Question: which of 13 crystals that contain germanium has a minimum direct gap of 1.11 eV, within 0.10 eV? We calculate the minimum direct gap with r2SCAN in the unnamed plane-wave code, one candidate at a time. Known beforehand, the mean atomic mass of the candidates:

| candidate | mean atomic mass (u) |
|---|---|
| Sc2Ge2Te4Se (Cm) | 92 |
| GeTe (wurtzite) | 100 |
| GeBi2Te3Se (Imm2) | 136 |
| Ca3GeS (Imma) | 45 |
| Cs4HfGeCl12 (R-3m) | 67 |
| Ge2As2O (Cmc2_1) | 62 |
| IrGeP (Pmn2_1) | 99 |
| LaTaSiGeO8 (I-4m2) | 46 |
| ScGeSe2I (I-4m2) | 80 |
| SiGeSn2O8 (Cmmm) | 39 |
| TiGeO4 (Pmc2_1) | 31 |
| Li2GeO3 (Cmc2_1) | 22 |
| GeSn3O8 (P312) | 46 |

The choice is guided by earlier results for crystals that contain germanium, in which a higher mean atomic mass mostly meant a smaller minimum direct gap.

1. Starting with TiGeO4, we get a minimum direct gap of 3.42 eV.
2. Too high. So next a crystal with a higher mean atomic mass: Sc2Ge2Te4Se, whose mean atomic mass is 92 u. It gives 1.17 eV.

This is the crystal that was sought, with a value matching 1.11 eV.